This section searches 13 crystals of space group Pm for a crystal with a band gap of 0.73 eV, to within 0.07 eV. Each candidate in turn is calculated in CP2K with LDA. The structures used here are those obtained from a preceding relaxation with PBE. Each candidate's mean atomic mass is known beforehand and appears in the table below.

| candidate | mean atomic mass (u) |
|---|---|
| Al2InN3 | 35.1 |
| Zr3Si3N8 | 33.6 |
| AlGa3In4PN7 | 51.5 |
| Al5Cu3 | 40.7 |
| ScGa2BP4 | 39.9 |
| Mg3CdGe4O8 | 37.7 |
| AlIn5P6 | 65.6 |
| Zr2As3PS12 | 45.7 |
| AlGa3In4AsN7 | 54.3 |
| AlGa3In4SbN7 | 57.2 |
| In8Sb3As5 | 103.7 |
| Cd3PbTe2Se2 | 119.7 |
| Ni8Si3Ge5 | 57.3 |

Within crystals of space group Pm, earlier results show the band gap mostly falling as the mean atomic mass rises, so that a higher mean atomic mass points to a smaller band gap. This guides the selection. We begin with AlIn5P6, which gives 0.52 eV. The result lies below the target. The next candidate therefore has a lower mean atomic mass, namely Ni8Si3Ge5 at 57.3 u, and gives 0.00 eV. Here the rule of thumb fails, as the value for Ni8Si3Ge5 has moved away from the target. Other factors besides the mean atomic mass must play a part, and further candidates are needed. Since the value falls short of the target, the search moves to Zr3Si3N8, whose mean atomic mass of 33.6 u is lower. Its result is 1.85 eV. The linear estimate from the last two results is a mean atomic mass of about 47.9 u. Closest to this among those left is Zr2As3PS12 at 45.7 u, giving 0.78 eV. Since this falls within the tolerance, the search is complete and this crystal is the answer.